This section searches 11 crystals of space group P3m1 that contain nitrogen for one with a Drude plasma energy of 5.01 eV, to within 0.20 eV. Candidates are calculated one at a time with PBEsol in Quantum ESPRESSO 7.5. The volume per atom of each candidate, known from earlier calculations, is listed in the table below.

| candidate | volume per atom (Å³) |
|---|---|
| CrWCN | 9.15 |
| TaVN | 11.81 |
| TiWN | 11.92 |
| Hf2NbCN2 | 11.33 |
| ZrHfCN | 12.07 |
| Nb2MoCN2 | 10.50 |
| Zr2VCN2 | 10.89 |
| TaWN | 12.64 |
| Nb2WCN2 | 10.56 |
| ZrHf2CN2 | 11.84 |
| TaNb2CN2 | 10.82 |

Among crystals of space group P3m1 that contain nitrogen, earlier results show that those with a larger volume per atom mostly also have a higher Drude plasma energy. This trend guided the choice of candidates.

The search begins with CrWCN, for which the calculation gives 4.70 eV. Since the result lies below the target, the next candidate should have a larger volume per atom. This is Nb2MoCN2, with 10.50 Å³, and its calculation gives 2.38 eV. With Nb2MoCN2, the result moved in the direction opposite to the one suggested by the volume per atom. The rule of thumb is thus only approximate, and the search proceeds. Since the result lies below the target, the next candidate should have a larger volume per atom. This is TiWN, with 11.92 Å³, and its calculation gives 5.45 eV. A straight line through the last two results puts the target at a volume per atom of about 11.72 Å³. Of the remaining candidates, TaVN comes nearest, with 11.81 Å³, and it gives 5.10 eV. This crystal is therefore the one that was sought, found after four runs.